Goal: find the biaxial strain in the (010) plane that brings the maximum atomic spin moment of Fe2CoNiB4 (Pm) to 0.808 μB, give or take 0.010 μB. Method: PBEsol, code: VASP. Only 0, +1, +2 and +3 % are available as settings for a run.

Our first setting is 0 %. It gives 0.676 μB. Because the first run already used an extreme setting and its value was too low, the search can only move in one direction. We tried +2 % next, which gives 0.808 μB. That is within the tolerance, so the search ends here.